## Matching a required effective electron mass within a set of crystals that contain niobium

Search over 15 crystals that contain niobium for an effective electron mass of 1.79 mₑ, to within 0.10 mₑ. Calculations: PBEsol in CP2K 2026.2, one crystal at a time. Before these runs the structures were relaxed with a different method, r2SCAN. The candidates and their minimum direct gaps, known from earlier runs:

```
candidate	minimum direct gap (eV)
RbKNb2O6 (R3m)	2.433
TaNbAg2O6 (R3)	1.976
Nb2S5 (Pbam)	0.425
Y2TaNbO8 (C2)	3.894
K2TaNbO6 (R3m)	2.128
Li7NbO6 (R3)	4.075
Sr3Nb2O8 (R-3m)	4.193
TaNbH2O6 (R3)	2.921
TaNbV2O10 (Pm)	1.890
YTaNbAlO8 (P2)	3.506
Ca2ScNbO6 (P4/mmm)	1.408
BaLiTiNbO6 (F-43m)	1.579
YNbO4 (P2/c)	3.723
KLiNb2O6 (R3m)	2.551
YTaNbInO8 (P2)	3.406
```

Guide for the search: among crystals that contain niobium, the minimum direct gap and the effective electron mass have mostly risen together in earlier results, a larger minimum direct gap going with a larger effective electron mass.

First candidate: TaNbAg2O6, effective electron mass 0.73 mₑ. The value is too low, so the next pick has a larger minimum direct gap. TaNbH2O6, with 2.921 eV, gives 0.64 mₑ. The result for TaNbH2O6 runs counter to the rule and away from the target, which shows the minimum direct gap is not all that matters. The search goes on. Since the last result is too low, tried Li7NbO6 (a larger minimum direct gap, 4.075 eV) and got 2.39 mₑ. The last two results, joined by a straight line, meet the target at a minimum direct gap of about 3.679 eV. Of the remaining crystals, YNbO4 (3.723 eV) is closest. It gives 1.81 mₑ. Match found: this is the crystal that was looked for. Search closed.